Determination of the strain along [001] under uniaxial stress at which CaSe (rock salt) attains a prescribed phonon-limited electron mobility at 300 K along the stress

For CaSe (rock salt), the strain along [001] under uniaxial stress is sought at which a phonon-limited electron mobility at 300 K along the stress of 73.7 cm²/(V s) is obtained, with a tolerance of 0.5 cm²/(V s). All runs were carried out with PBEsol in Quantum ESPRESSO 7.5. Mobilities combine HSE06 bands (VASP) with GGA electron–phonon couplings (Quantum ESPRESSO). The settings accessible to the calculations are restricted to 0, +1, +2 and +3 %.

The initial run is performed at +2 % and gives 69.2 cm²/(V s). The result falls short of the target. The direction of change cannot be inferred from one run alone, so a second run is made at +3 %. It gives 65.5 cm²/(V s). The straight line through the two latest values crosses the target at roughly +0.8 %. Accordingly, +1 % is chosen as the nearest available setting, and 73.4 cm²/(V s) is obtained. The result therefore agrees with the target of 73.7 cm²/(V s) within the tolerance, so no further runs were made. In total, three runs were required.